# Setting the mean nearest-neighbour distance of BaSr2Ru3O9 (P4/mmm) by biaxial strain in the (100) plane

At which biaxial strain in the (100) plane does the mean nearest-neighbour distance of BaSr2Ru3O9 (P4/mmm) come to 2.1393 Å, within 0.0010 Å? Calculations with MACE-MPA-0 in MACE answer this. The accessible settings are limited to -1.6, -0.8, 0 and +0.8 %.

Starting at 0 %, the calculation gives 2.1574 Å.
Value so far: too high. Known behaviour: stretching a crystal usually moves its atoms apart. Next setting: -1.6 %, result 2.1391 Å.
The target of 2.1393 Å is met within tolerance, and the search stops here.
Interpolation between the runs puts exactly 2.1393 Å at about -1.583 %.